# Crystals that contain magnesium with a chosen band gap

Target: a band gap of 1.341 eV, within 0.100 eV. Candidates: 12 crystals that contain magnesium. Method: HSE06@PBE in GPAW 26.7.0, one calculation at a time. The crystal structures were relaxed beforehand with a different method, PBEsol.

For each candidate the mean atomic mass is available in advance:

| candidate | structure | mean atomic mass (u) |
|---|---|---|
| Sr3MgO4 | Pm-3m | 43.90 |
| Lu2MgS4 | spinel | 71.78 |
| Mg2ZnCdO4 | P-4m2 | 36.30 |
| Mg3ZnS3O | Amm2 | 31.31 |
| Mg2Zn3HgTe6 | P3m1 | 100.91 |
| Mg2ZrHfO6 | P4/mmm | 41.43 |
| Mg2GeO4 | spinel | 26.46 |
| MgZnSiO4 | I2_12_12_1 | 25.97 |
| Mg3TeO6 | R-3 | 29.65 |
| MgCdSn2O6 | Pmn2_1 | 47.01 |
| MgAl2S4 | spinel | 29.50 |
| MgZn2CdSe4 | Pm | 72.92 |

Earlier results for crystals that contain magnesium show a trend. Those with a higher mean atomic mass mostly have a smaller band gap. This guides the choice.

Start with MgCdSn2O6. Result: 3.121 eV. The result is above the target. So the next pick is MgZn2CdSe4, with a higher mean atomic mass of 72.92 u. It gives 2.114 eV. The last two results define a straight line. It meets the target near a mean atomic mass of 92.81 u. Closest left: Mg2Zn3HgTe6, at 100.91 u, giving 1.348 eV. This is the crystal that was sought.